Sought here is the pressure that gives Rb2Sn2I3Cl3 (Pmmm) a lattice parameter b of 5.8842 Å within 0.0090 Å. The values come from PBEsol in SIESTA 5.4.2. At settings other than 0, 0.5, 1 and 2 GPa, no runs can be done.

At 0 GPa, the first run gives 5.9249 Å. It is known that pressure usually shortens the lattice parameters. With the current value too high, that points to 0.5 GPa, and the run there gives 5.8806 Å. The target of 5.8842 Å is met within the tolerance, and the search is complete after two runs.